The question considered here is at which share of Se replaced by S the transverse speed of sound of CdSe (wurtzite) reaches 1.80 km/s, to within 0.01 km/s. It is answered by calculations with PET-OMAD-S in UPET. The available settings are restricted to 0, 16.7, 50, 83.3 and 100 %, and no intermediate values can be computed.

The search begins at 100 %, where the value obtained is 1.85 km/s. The first run used a setting at one end of the available range, and its result was too high. Only settings on one side therefore remain, and the next run uses 83.3 %, which gives 1.80 km/s. This value lies within the tolerance, so no further runs are needed.